Search over 13 crystals of space group P3m1 that contain tellurium. Target band gap: 0.442 eV within 0.040 eV. Each candidate is a separate PBE calculation in GPAW 26.7.0. Geometry relaxation was done separately, using PBEsol.

Known mean atomic mass of each candidate:

```
candidate      mean atomic mass (u)
Pb6TeS5                       127.6
Hg6Te5Se                      160.0
ZnCd2Te2Se                    104.1
Hg3Te2Se                      156.0
YCuTe2                        101.9
Mg2Zn3CdTe6                    93.6
Cd3Te2Se                      111.9
Zn3Te2Se                       88.4
MnFePb4Te2Se4                 125.9
Mg3HgTe2S2                     74.1
Mg4Te3Se                       69.9
Cd8Te4Se3S                    104.9
Cd3HgTeSe3                    112.8
```

The search relies on earlier results for crystals of space group P3m1 that contain tellurium. In these, the band gap is mostly smaller where the mean atomic mass is higher. The search starts with Cd8Te4Se3S, which gives 0.207 eV. Too low. So the next pick has a lower mean atomic mass. Mg2Zn3CdTe6, with 93.6 u, gives 1.125 eV. Linear estimate from the last two results: mean atomic mass of about 102.0 u. Nearest remaining candidate: YCuTe2, 101.9 u. Result: 0.443 eV. The target was 0.442 eV. This crystal meets it. No further candidates are needed.